### Search among crystals of space group Cmc2_1 for a target band gap

This search covers 11 crystals of space group Cmc2_1. The target is a band gap of 2.76 eV, within 0.20 eV, calculated with LDA in GPAW 26.7.0 for one candidate at a time. The crystal structures had been relaxed beforehand with a different method, r2SCAN.

The mean atomic mass is already known for each candidate and is listed below.

```
candidate  mean atomic mass (u)
Mg2CdSeS2                  50.7
Zn2CdTe3                  104.3
LaTaTe4                   138.4
ScTaO4                     48.3
Li2SnO3                    30.1
Li2GeS3                    30.4
Al4CO4                     20.4
Ag2GeS3                    64.1
MoP2                       52.6
Li2GeO3                    22.4
Li2SiO3                    15.0
```

For crystals of space group Cmc2_1, previous results indicate that the band gap is mostly smaller where the mean atomic mass is higher. Candidates are chosen accordingly.

First, Li2SnO3 is calculated, giving 2.07 eV. As the value is below the target, Li2SiO3 is tried next, having a lower mean atomic mass (15.0 u). It yields 5.27 eV. The value lies above the target. The next candidate has a higher mean atomic mass: Li2GeO3, at 22.4 u, which gives 3.72 eV. The search ends here without a match. On the results so far and the rule guiding the search, the sought crystal should have a mean atomic mass between 22.4 u and 30.1 u, but none of the untried candidates falls in that range. The nearest result was that of Li2SnO3, at 2.07 eV.